The target is a minimum direct gap of 3.99 eV for PbO (single layer), with a tolerance of 0.01 eV. We vary the biaxial strain in its plane and compute each setting with PBE0 in the unnamed code. A relaxation with PBE precedes these calculations and fixes the structures. We restrict the calculations to the settings 0, +0.75, +1.5 and +3 %, since the setup admits no others.

We begin with a run at 0 %. It gives 4.10 eV. With the first setting at the edge of the range and its value too high, the search has only one direction to go. It proceeds to +0.75 %, which gives 4.04 eV. A straight line through the last two runs reaches the target at about +1.38 %. The nearest available setting is +1.5 %, and it gives 3.99 eV. This lies within the tolerance, and the search ends after three runs.